Task: find the pressure at which Zr2HfO6 (I4/mmm) has a mean nearest-neighbour distance of 2.1868 Å, give or take 0.0008 Å. Each run uses PBEsol in Quantum ESPRESSO. Calculations can be run at 0, 1.5, 3, 4.5 and 6 GPa, and at no other setting.

At 3 GPa, the starting point, the value is 2.1790 Å. So far the value is too low. Since pressure usually brings the atoms closer together, the search moves to 0 GPa. The result is 2.1872 Å. This meets the target of 2.1868 Å. We stop here. For a more precise answer, interpolate between the runs. Exactly 2.1868 Å corresponds to about 0.15 GPa.